**Selecting from crystals of space group I-4m2 by volume per atom**

We look for a crystal among 10 crystals of space group I-4m2 whose volume per atom is 11.09 Å³, to within 0.80 Å³. Each candidate is calculated in turn with PBEsol, using Quantum ESPRESSO 7.5.

Known values of the mean atomic mass for the candidates are collected in this table.

\begin{tabular}{lr}
\hline
candidate & mean atomic mass (u) \\
\hline
GaIn2As3 & 87 \\
CoNiPt2 & 127 \\
Mg4CdSe3S2 & 51 \\
In5Sb2As3 & 104 \\
Mg2BiSbN4 & 54 \\
LiLaV2O7 & 33 \\
RbMg2AsSe & 58 \\
LiCr4AsO8 & 30 \\
AlGa4As4N & 62 \\
Zn2CdS3 & 57 \\
\hline
\end{tabular}

Earlier results for crystals of space group I-4m2 show that those with a higher mean atomic mass mostly have a larger volume per atom. This guides the choice of the next candidate.

Starting with CoNiPt2, we obtain a volume per atom of 12.91 Å³. That is above the target, so we choose In5Sb2As3, whose mean atomic mass of 104 u is lower. It gives 30.66 Å³. Contrary to the rule of thumb, In5Sb2As3 lies further from the target than before. So the mean atomic mass does not decide alone, and we go on. To bring the value down, we go to a lower mean atomic mass. The candidate LiCr4AsO8, at 30 u, gives 10.39 Å³. It matches the target of 11.09 Å³ within the tolerance, and the search stops after three runs.